The task is to find, among 13 crystals of space group P4/mmm, a crystal whose bulk modulus is 176 GPa, within 10 GPa. Each candidate is calculated in turn with PBEsol as implemented in Quantum ESPRESSO. The mean nearest-neighbour distance of each candidate is known from earlier calculations and is listed in the following table.

| candidate | mean nearest-neighbour distance (Å) |
|---|---|
| LiTiO2 | 1.97 |
| TiTaC2 | 2.18 |
| KLiBr2 | 3.06 |
| ZrTiN2 | 2.20 |
| LaPdPb2 | 3.27 |
| ScAlRh2 | 2.66 |
| TaMoC2 | 2.19 |
| PtRu | 2.70 |
| CaLa | 3.63 |
| Ti2AlRu | 2.68 |
| Mg4SiPb | 2.81 |
| NiRu | 2.56 |
| Na2IBr | 3.09 |

Earlier results for crystals of space group P4/mmm show that those with a larger mean nearest-neighbour distance mostly have a lower bulk modulus. This tendency guides the choice among the candidates. We start with KLiBr2, which gives 20 GPa. The result lies below the target. Moving to a smaller mean nearest-neighbour distance, we calculate NiRu (mean nearest-neighbour distance 2.56 Å) and find 289 GPa. From the last two results, a linear estimate suggests a mean nearest-neighbour distance of about 2.77 Å. We therefore calculate Mg4SiPb, whose mean nearest-neighbour distance of 2.81 Å is the closest left, and obtain 47 GPa. A straight line through the last two results puts the target at a mean nearest-neighbour distance of about 2.68 Å. Of the crystals left, Ti2AlRu comes nearest, with 2.68 Å, and gives 161 GPa. The last two results define a straight line that reaches the target at a mean nearest-neighbour distance of about 2.66 Å. The nearest candidate still available is ScAlRh2, with 2.66 Å, and its result is 180 GPa. No further crystals need to be examined, since this one meets the target within the tolerance.